### Tuning the density of Hf2Al3Au (R-3m) through the biaxial strain in the (11-20) plane

The density of Hf2Al3Au (R-3m) is to be brought to 9.74 g/cm³, within 0.02 g/cm³, by choice of the biaxial strain in the (11-20) plane. Runs at several settings are calculated with MACE-MPA-0 in MACE. Only the settings -1.2, 0, +1.2 and +2.4 % can be used for the runs.

At 0 %, a value of 10.04 g/cm³ is found in the first run. It is known that stretching a crystal usually lowers its density. With the current value too high, the search was therefore moved to +2.4 %, which gave 9.74 g/cm³. Since the tolerance is satisfied, the search stops at this point, after two runs.